**Searching among crystals that contain arsenic for a wanted effective electron mass**

We search among 14 crystals that contain arsenic for one whose effective electron mass equals 0.630 mₑ to within 0.020 mₑ. Each candidate is calculated in turn, using PBEsol in Quantum ESPRESSO 7.5. The band gap of every candidate is already known from earlier calculations, as the following table shows.

\begin{tabular}{lrr}
\hline
candidate & structure & band gap (eV) \\
\hline
Al2Ga2B3As7 & I-4m2 & 0.6 \\
Al3SbAs2 & Imm2 & 1.0 \\
NaAsCO & R3m & 2.8 \\
Al5Sb3As2 & R3m & 0.4 \\
AlGa2SbAs2 & Imm2 & 0.4 \\
Mg2AsI & R3m & 0.7 \\
Al2In4AsP5 & Pmm2 & 1.0 \\
Ca4SbAsO & I4mm & 1.0 \\
PdAs2 & C2/c & 0.3 \\
Al2In4As3P3 & Cm & 0.6 \\
Ca4SbAsSe & P3m1 & 1.1 \\
Al3SbAsP & P3m1 & 0.4 \\
Ga5SbAs2P2 & Cm & 0.5 \\
BaLi2MgAs2O8 & P-3 & 3.9 \\
\hline
\end{tabular}

Among crystals that contain arsenic, a larger band gap has mostly gone together with a larger effective electron mass in earlier results, and the search uses this to decide which candidate to try. For the first candidate, Mg2AsI, the effective electron mass is found to be 0.144 mₑ. Because the last value is too low, the next candidate should have a larger band gap. NaAsCO, at 2.8 eV, is chosen and yields 0.634 mₑ. This is within the tolerance around the target of 0.630 mₑ, so the crystal sought has been found.